**TaCrMoC3 (P3m1): finding the biaxial strain in the (0001) plane that gives a chosen maximum atomic spin moment**

Which biaxial strain in the (0001) plane brings the maximum atomic spin moment of TaCrMoC3 (P3m1) to 1.515 μB, within 0.009 μB? Calculations with PBE, carried out in the unnamed code, settle this. The settings open to calculation are -2, -1, 0, +1 and +2 %.

We begin at 0 %. The result is 1.571 μB. The value exceeds the target. To learn the direction, we try +2 %, which gives 1.615 μB. A straight line through the last two runs reaches the target at about -2.5 %. The nearest available setting is -2 %, and it gives 1.437 μB. The runs at -2 % and 0 % lie on either side of the target. We therefore calculate at -1 %, obtaining 1.516 μB. The result falls within the tolerance around the target. The search is complete after four runs.